Target: a minimum optical phonon frequency of 280.3 cm⁻¹ for SiC2 (P3m1), within 0.2 cm⁻¹. The biaxial strain in the (0001) plane is varied in Tersoff runs with LAMMPS 22 Jul 2025. We can run at -3.6, -2.4, -1.2 and 0 % only.

A first run at -2.4 % yields 272.2 cm⁻¹. That is too low, and one run does not show which way to go, so a second run follows at 0 %: 280.4 cm⁻¹.

This is within tolerance of the target, so the search ends. Interpolation between the runs puts exactly 280.3 cm⁻¹ at about -0.03 %.